The task: find the biaxial strain in the (001) plane at which Mn2FeCo (Pmmm) has a density of 8.809 g/cm³, within 0.008 g/cm³. We calculate with LDA in the unnamed code. We treat the settings as a discrete list: 0, +0.5, +1 and +1.5 %. A run at any value outside this list is not possible.

We begin at 0 %, which gives 8.975 g/cm³. The value so far is too high. Since stretching a crystal usually lowers its density, we move to +0.5 %, which gives 8.920 g/cm³. A linear estimate from the last two runs points to about +1.51 %. We run at +1.5 %, the closest setting we have, and get 8.812 g/cm³. That value lies close enough to the target, 8.809 g/cm³, and we stop after three runs.